We want to find the biaxial strain in the (001) plane at which TaNbPtRu5 (Pmm2) has a volume per atom of 14.50 Å³, within 0.02 Å³. To find it, we use calculations with PBE, carried out in VASP 6.6.1. Calculations are available only at the following settings: -3, -2, -1 and 0 %.

We start at 0 % and obtain 14.90 Å³. The value so far is too high. Since stretching a crystal usually gives it more volume, the next setting should lie on the side this indicates, so we try -1 %. It gives 14.75 Å³. Taking the last two runs and joining them with a straight line, we expect the target at roughly -2.7 %. The closest available setting, -3 %, gives 14.50 Å³. This lies close enough to the target, and we stop here.